Which of 8 crystals of three elements has a maximum zone-centre phonon frequency without LO shift of 694.93 cm⁻¹, within 20.00 cm⁻¹? Each candidate is calculated in turn. The calculations use PBEsol in the unnamed plane-wave code. Earlier calculations supply the mean nearest-neighbour distance. The table gives it for every candidate.

```
candidate         mean nearest-neighbour distance (Å)
Ca2Ge3O8 (C2/m)                                  1.94
Cd2HgSe3 (P3m1)                                  2.64
Sc4GaN5 (Immm)                                   2.19
Ba3SeS2 (P-3m1)                                  3.19
Al3Co4Si (R3)                                    2.32
NaRuO2 (R-3m)                                    2.14
K2Na3F5 (I4/mmm)                                 2.32
La3MgO (Pm-3m)                                   2.73
```

Among crystals of three elements, a larger mean nearest-neighbour distance mostly goes with a lower maximum zone-centre phonon frequency without LO shift. Earlier results show this. The choice of candidate follows from it. A first calculation for Sc4GaN5 gives 658.39 cm⁻¹. The value falls short. A smaller mean nearest-neighbour distance should help. NaRuO2 has 2.14 Å and gives 502.64 cm⁻¹. Against the rule of thumb, NaRuO2 moved the value away from the target. The mean nearest-neighbour distance does not settle everything. The search carries on. Since the last result is too low, the next candidate has a smaller mean nearest-neighbour distance: Ca2Ge3O8, at 1.94 Å, giving 682.76 cm⁻¹. This crystal is the one sought. The search ends.